Which of 12 crystals that contain gadolinium reaches a formation energy of -2.76 eV/atom, within 0.10 eV/atom? To answer this, I computed the formation energy of one candidate at a time with MACE-MPA-0 in MACE 0.3.16.

The mean nearest-neighbour distance of every candidate is known from earlier calculations and is given in the following table.

```
candidate   structure  mean nearest-neighbour distance (Å)
GdAl3Ni          I4mm                                 2.49
Gd2YSbC        P4/mmm                                 2.66
EuGdO2            R3m                                 2.30
GdGaGe          P-6m2                                 2.69
KGdSn2O6       P4/mmm                                 2.19
GdAlO3           R-3c                                 1.99
GdY3Ni4Sb4      P-43m                                 2.76
LaGdGe2Sn2       Pmm2                                 2.84
GdGa3O6            R3                                 1.99
GdTaO4           P2/c                                 2.00
Gd3GaO6            R3                                 2.12
LiGdSO         P4/nmm                                 2.35
```

Within crystals that contain gadolinium, earlier calculations show that the formation energy mostly rises together with the mean nearest-neighbour distance, such that a larger mean nearest-neighbour distance means a higher formation energy. The search followed this trend.

The first candidate was GdTaO4, for which I obtained a formation energy of -3.41 eV/atom. That is too low. Moving to a larger mean nearest-neighbour distance, I calculated Gd3GaO6, whose mean nearest-neighbour distance is 2.12 Å, and found -3.13 eV/atom. Drawing a straight line through the two most recent points, I expect the target at a mean nearest-neighbour distance of roughly 2.28 Å. I therefore calculated EuGdO2, whose mean nearest-neighbour distance of 2.30 Å is the closest left, and obtained -2.94 eV/atom. A linear estimate from the last two results places the target near a mean nearest-neighbour distance of 2.47 Å. The nearest remaining candidate is GdAl3Ni, with 2.49 Å, which gave -0.57 eV/atom. A straight line through the last two results puts the target at a mean nearest-neighbour distance of about 2.31 Å. Of the remaining candidates, LiGdSO comes closest, at 2.35 Å, and it gave -2.47 eV/atom. After five runs, the search ends without a match. The results so far, together with the rule that guided the search, place the wanted crystal at a mean nearest-neighbour distance between 2.30 Å and 2.35 Å, yet none of the untried candidates falls in that interval. The closest value I obtained was -2.94 eV/atom, for EuGdO2.